We sought the biaxial strain in the (001) plane at which the volume per atom of ScInN2 (C2/m) reaches 12.456 Å³, within 0.040 Å³, using MACE-MPA-0 calculations in MACE. Runs can be carried out only at 0, +1.5, +3 and +4.5 %, with no intermediate settings.

At 0 %, the initial run returns 12.218 Å³.

With the current value too low, the choice of the next setting follows from the fact that stretching a crystal usually gives it more volume. Accordingly, +1.5 % is calculated next and yields 12.443 Å³.

This value is within the tolerance, so the search ends after two runs.